### Matching a wanted transverse speed of sound across crystals that contain gadolinium

The question here is which of 12 crystals that contain gadolinium has a transverse speed of sound of 3.638 km/s, within 0.080 km/s. The transverse speed of sound is calculated for one candidate at a time with PBEsol in the unnamed code. Each candidate's volume per atom has been calculated before, and the table below summarizes these results.

| candidate | structure | volume per atom (Å³) |
|---|---|---|
| GdCu | CsCl type | 20.4 |
| Gd3YSc4O12 | Pm | 12.2 |
| GdP | rock salt | 22.6 |
| Gd3GaO6 | Cm | 14.8 |
| GdY3Sc4O12 | Pm | 12.1 |
| Gd2O3 | P-4m2 | 15.9 |
| Gd4BiSbO4 | P4/mmm | 19.9 |
| Ce2GdO3 | P-3m1 | 14.6 |
| GdAg | CsCl type | 23.5 |
| GdGaO3 | R3c | 11.2 |
| Gd3GaO6 | R3 | 13.3 |
| GdYSc2O6 | Pmn2_1 | 12.2 |

The choice is guided by earlier results for crystals that contain gadolinium, where the transverse speed of sound is mostly lower when the volume per atom is larger. The first candidate is GdCu, whose transverse speed of sound comes out as 1.904 km/s. The result falls short of the target, so the search moves to GdY3Sc4O12, whose volume per atom of 12.1 Å³ is smaller. It gives 3.967 km/s. A straight line through the last two results puts the target at a volume per atom of about 13.4 Å³. Of the remaining candidates, Gd3GaO6 (R3) comes closest with 13.3 Å³, and it gives 2.614 km/s. This is too low, so the next candidate should have a smaller volume per atom. The choice is Gd3YSc4O12, whose volume per atom is 12.2 Å³, and it gives 3.669 km/s. Since the result lies within the tolerance around the target of 3.638 km/s, this crystal is the one sought, and the search is complete.